A search among crystals of space group P3m1 that contain phosphorus for a crystal with a given minimum direct gap

This protocol describes a search through 8 crystals of space group P3m1 that contain phosphorus for a minimum direct gap of 1.36 eV, within 0.05 eV. The candidates are calculated one by one with GPAW at the PBEsol+D3(BJ) level. The crystal structures had been relaxed with r2SCAN before these calculations. Each candidate is listed below with its mean atomic mass, which is known in advance.

```
candidate    mean atomic mass (u)
Al2Ga6AsP7                  47.75
Al6As5P                     47.29
Al2In6AsP7                  64.66
Al6SbAs4P                   51.19
Ga6As5P                     68.66
Al2InP3                     43.62
Al8Sb3As3P2                 54.24
Al2GaAs2P                   50.75
```

Earlier results for crystals of space group P3m1 that contain phosphorus show that those with a higher mean atomic mass mostly have a smaller minimum direct gap. This guides the choice of the next candidate.

Run 1: Al6SbAs4P, which gives 0.55 eV. The value falls short of the target. A candidate with a lower mean atomic mass is Al2InP3 (43.62 u), and its result is 1.84 eV. The last two results, on a straight line, point to a mean atomic mass of roughly 46.44 u. Among those left, Al6As5P is closest (47.29 u). Result: 1.70 eV. The result is above the target. We therefore choose a candidate with a higher mean atomic mass, namely Al2GaAs2P (50.75 u), and obtain 1.37 eV. Hence this crystal is the one we set out to find, and the search ends.